Finding the strain along a shortest lattice vector under uniaxial stress that gives MoTe2 (single layer) the right minimum direct gap

This search looks for the strain along a shortest lattice vector under uniaxial stress that brings the minimum direct gap of MoTe2 (single layer) to 1.184 eV, to within 0.009 eV, using PBEsol in Quantum ESPRESSO. Runs are available at 0, +1.2, +2.4 and +4.8 % and at no other settings.

Starting at +4.8 %, the calculation returns 0.994 eV. The search began at the edge of the range, where the result turned out too low. That narrowed the options to settings on one side only, and the following run, with +2.4 %, gives 1.095 eV. A linear estimate from the last two runs points to roughly +0.3 %, so the next run uses the nearest available setting, 0 %, and yields 1.178 eV. That is within the tolerance, so the search ends there, after three runs.